The hunt through crystals that contain oxygen for a given density

Among 14 crystals that contain oxygen, we look for one whose density is 2.4 g/cm³, give or take 0.3 g/cm³, using PBE in VASP to calculate one candidate after another.

The mean atomic masses of all candidates are known from the start:

| candidate | structure | mean atomic mass (u) |
|---|---|---|
| OsO | zinc blende | 103.11 |
| HfSiO4 | I4_1/amd | 45.10 |
| Ca2Al2O | P-3m1 | 30.02 |
| LiTa4O | P4/mmm | 124.46 |
| TiPbO4 | Cmc2_1 | 53.18 |
| Al3O2 | P4/mmm | 22.59 |
| ZrSi2O6 | I4/mmm | 27.04 |
| BaFeO3 | P6_3/mmc | 48.23 |
| BaTiO3 | P4/mmm | 46.64 |
| Mg2Te3O | I4/mmm | 74.57 |
| Zn3O | I4/mmm | 53.03 |
| AlO | Pm-3m | 21.49 |
| CdH2O2 | I4/mmm | 29.28 |
| BaSr2O2 | I4/mmm | 68.91 |

The search is guided by earlier results for crystals that contain oxygen, in which a higher mean atomic mass usually came with a higher density.

We begin with OsO. Its density comes out as 13.7 g/cm³. The result is too high. Aiming lower, we pick a candidate with a lower mean atomic mass, namely Al3O2 with 22.59 u, and obtain 2.2 g/cm³. That is close enough to the target to end the search, after two runs, with this crystal.